The formation energy across crystals of space group P1 and the search for a target value

We have 14 crystals of space group P1. We want one with a formation energy of −0.610 eV/atom, give or take 0.100 eV/atom. Each candidate is calculated in turn with PBEsol in Quantum ESPRESSO.

Each candidate's mean atomic mass is known in advance, as follows:

```
candidate       mean atomic mass (u)
Al4In6SbAs8P                      77
PtPb3P2                          146
SiGeSnO6                          35
NaLi3VInO6                        25
PtSn3P2                          102
NaCa2LiSi2H2O8                    19
K2Li8TaNbO10                      26
Sc2TaNbO8                         41
Ru3OsGeSn3                       115
HfSiGe4Sn2O16                     41
Sn6TeSe3S4                        86
Sc3Ga4InN8                        40
Zn4Cd6TeSe3S6                     75
AlGaIn2Te6                       109
```

The trend holds within crystals of space group P1. Earlier results link a higher mean atomic mass to a higher formation energy in most cases. So the mean atomic mass guides the choice.

The search begins with SiGeSnO6, which gives −1.966 eV/atom. The last result is too low. So the next candidate has a higher mean atomic mass: Sn6TeSe3S4, at 86 u. It gives −0.376 eV/atom. Linear estimate from the last two results: mean atomic mass about 78 u. Closest remaining candidate Al4In6SbAs8P (77 u) gives −0.260 eV/atom. The rule of thumb does not hold for Al4In6SbAs8P. Its result moved away from the target. Clearly, the mean atomic mass is not the only factor. We are above the target. We pick a crystal with a lower mean atomic mass. That is Zn4Cd6TeSe3S6, with 75 u, and it gives −0.619 eV/atom. This is the crystal we were looking for. Its result matches the target, −0.610 eV/atom.